To find the strain along [11-20] under uniaxial stress at which the mean nearest-neighbour distance of AlGaIn2Se6 (R3) is 2.607 Å, within 0.001 Å, I ran a series of calculations with PBE in VASP. The settings open to us are -1.5, -1, -0.5 and 0 %, and no other values can be run.

My starting point was 0 %, and the result there was 2.612 Å. The value so far was too high, and since stretching a crystal usually moves its atoms apart, the next setting had to lie on the side that corrects this. I chose -1 %, which gave 2.602 Å. The last two runs, joined by a straight line, point to about -0.50 %. I ran the nearest setting available, -0.5 %, which came out at 2.607 Å. Since this lies within the tolerance, the search was complete after three runs.